We sought the biaxial strain in the (0001) plane at which BN (R3m) had a density of 2.33 g/cm³, within 0.01 g/cm³, and answered the question with rev-vdW-DF2 in Quantum ESPRESSO. No settings other than -1, 0, +1 and +2 % could be used for the runs.

The search began at +2 %, where the value came out at 2.23 g/cm³.

The current result was too low. As stretching a crystal usually lowers its density, the setting was moved to 0 %, where the value came out at 2.32 g/cm³. With this value inside the tolerance, the search was complete after two runs.